I searched for the pressure at which the calculated electronic permittivity of KSn2Cl5 (I4/mcm) equals 4.085 within 0.040. All runs used r2SCAN in the unnamed plane-wave code. I could run the calculations only at the following settings: 0, 1, 2 and 4 GPa.

A first run at 0 GPa resulted in 3.806. Since the first result, taken at the outermost setting, was too low, only one direction was left to explore. The next run used 1 GPa and returned 4.072. This is within the tolerance, so the search ended there after two runs.